The question is which of 11 crystals that contain selenium has a band gap within 0.09 eV of 0.44 eV. Calculations with HSE06 in the unnamed code are made for one candidate after another. The geometries used here come from an earlier relaxation with r2SCAN.

The table below gives the known mean atomic mass for every candidate.

```
candidate      structure  mean atomic mass (u)
TiZnCu2Se2S2          C2                  57.8
MgCu2SnSe4         I-42m                  73.2
Ga2CuPSe2          I-4m2                  65.3
GaAgSe2             P3m1                  83.9
HgSe            wurtzite                 139.8
CuAgHgSnSe4          I-4                 100.8
In2Se3              Immm                  93.3
Cu2ZnSnSe4         I-42m                  78.4
SnSeS         I2_12_12_1                  76.6
Li2YSbSe4           P2/m                  67.6
Zn6SeS5             P3m1                  52.6
```

Earlier results for crystals that contain selenium show that those with a higher mean atomic mass mostly have a smaller band gap. This guides the choice of candidates. SnSeS is calculated first. The result is 2.55 eV. The result is above the target. The next candidate, HgSe, has a higher mean atomic mass of 139.8 u and gives 0.00 eV. Since the result is too low, CuAgHgSnSe4 is chosen next for its lower mean atomic mass of 100.8 u. It yields 0.25 eV. Being below the target, this calls for a candidate with a lower mean atomic mass. In2Se3, at 93.3 u, gives 0.66 eV. The four runs did not yield a crystal that meets the target of 0.44 eV. On the basis of the results and the search rule, such a crystal would have a mean atomic mass between 93.3 u and 100.8 u. There is no remaining candidate in that range. The closest value obtained was 0.25 eV, for CuAgHgSnSe4.